In this exercise, the maximum zone-centre phonon frequency without LO shift of 17 crystals that contain phosphorus is calculated one at a time with GFN1-xTB in tblite until one comes within 5.00 cm⁻¹ of 440.06 cm⁻¹.

The table below lists the volume per atom of every candidate, taken from earlier calculations.

| candidate | volume per atom (Å³) |
|---|---|
| Al4AsP3 (R-3m) | 17.072 |
| In5SbP4 (I-4) | 27.774 |
| Al5GaP5N (Cm) | 20.047 |
| AlIn2P3 (I-4m2) | 24.561 |
| In5SbAsP3 (R3m) | 28.160 |
| AlB7P4N4 (Pmm2) | 12.687 |
| In4SbAsP2 (P-42m) | 28.655 |
| In6SbAs2P3 (P-4m2) | 28.173 |
| Al2Ga2SbP3 (Amm2) | 22.883 |
| AlIn4AsP4 (Imm2) | 25.539 |
| GaInP2 (P-4m2) | 24.064 |
| Al10SbAsP8 (Pm) | 21.787 |
| Al5InAs3P3 (Cm) | 22.181 |
| Al2In3P5 (Imm2) | 24.250 |
| Al6As5P (P3m1) | 21.588 |
| Ga2In5As3P4 (R3m) | 25.504 |
| Al5AsP4 (I-4m2) | 21.475 |

The choice is guided by earlier results for crystals that contain phosphorus, where a lower maximum zone-centre phonon frequency without LO shift is mostly found together with a larger volume per atom.

We start with Ga2In5As3P4. Its maximum zone-centre phonon frequency without LO shift comes out as 364.54 cm⁻¹.

The result is too low, so the search moves to a smaller volume per atom. For GaInP2, with 24.064 Å³, the value is 334.09 cm⁻¹.

For GaInP2, the value moved the wrong way. The volume per atom alone does not decide the outcome, so we keep going. Since the result is too low, we pick a crystal with a smaller volume per atom, namely Al10SbAsP8 (21.787 Å³), and get 442.19 cm⁻¹.

The search among the candidates therefore ends with this crystal, whose result lies within the tolerance.